For SiO2 (P6_222), we look for the biaxial strain in the (10-10) plane at which the strain normal to the plane comes to 1.33 %, allowing 0.20 % either way. We use PBEsol in VASP 6.6.1 for each calculation. The available settings are -2.4, -1.2, +1.2 and +2.4 %, and runs can only be done at these values.

For a start, we try +2.4 %, which gives -2.51 %. So far the value is too low. Here some physics helps: a crystal that is stretched in a plane usually gets thinner across it. Following that, we try +1.2 % and get -1.25 %. A straight line through the last two runs reaches the target at about -1.3 %. The nearest setting available is -1.2 %, and it gives 1.24 %. Good, that lies within the tolerance of the target value. The search ends here.